### Locating a desired ionisation energy among films with (11-20) faces

To find a crystal with an ionisation energy of 4.334 eV (tolerance 0.060 eV) among 12 films with (11-20) faces, we calculated candidates individually with PBE in VASP.

As a starting point, the following table gives the band gap of each candidate from earlier calculations.

| candidate | crystal structure | film | band gap (eV) |
|---|---|---|---|
| In2BiSb(11-20) | R3m | 7.2 Å | 0.2 |
| Mg4Te3Se(11-20) | P3m1 | 11.3 Å | 2.5 |
| MnCdSe2(11-20) | R3m | 4.3 Å | 0.7 |
| Mg4TeSe3(11-20) | R3m | 8.7 Å | 2.3 |
| Li2TaSbO6(11-20) | R-3 | 5.2 Å | 2.5 |
| SrTiNi2Sb2(11-20) | R3m | 8.6 Å | 0.2 |
| Si(11-20) | R-3 | 7.1 Å, H-capped | 1.4 |
| Mg2ZnHgTe4(11-20) | R3m | 9.1 Å | 1.6 |
| MgHg2SeS2(11-20) | P3m1 | 6.4 Å | 1.3 |
| Al2In3Sb3As2(11-20) | R3m | 4.4 Å | 1.4 |
| ScGaN2(11-20) | P3m1 | 8.5 Å | 1.8 |
| AlInBAs3(11-20) | P3m1 | 7.9 Å | 0.8 |

For films with (11-20) faces, earlier results indicate that the ionisation energy is mostly higher where the band gap is larger. This served as a guide in the search. For MgHg2SeS2(11-20), the first candidate, the calculated ionisation energy is 5.753 eV. With the value above the target, we turned to In2BiSb(11-20), whose band gap is smaller at 0.2 eV, giving 4.371 eV. This crystal is therefore the one sought, and the search ended after two runs.